The question is which of 11 crystals of space group Fm-3m has an effective electron mass of 0.540 mₑ, within 0.010 mₑ. I calculated the effective electron mass for one candidate at a time, with SCAN in GPAW 26.7.0.

Earlier calculations give the band gap of each candidate. Here they are:

```
candidate,band gap (eV)
Tl2SiF6,5.27
K2SiF6,8.53
Na3GaF6,6.35
Cs2NaBiBr6,3.28
Na3Sb,1.02
Na3InF6,5.63
Cs2AgAsCl6,1.42
Na3ScF6,6.55
Cs2AgBiBr6,1.42
In2SiF6,4.19
Na3TlF6,4.14
```

I went by a trend seen in earlier results for crystals of space group Fm-3m. Those with a larger band gap mostly have a larger effective electron mass.

The first candidate is Cs2NaBiBr6. Its effective electron mass comes out as 0.448 mₑ. That is too low. So the next candidate has a larger band gap: In2SiF6, at 4.19 eV. It gives 0.540 mₑ. This is the one. The search among the crystals stops here.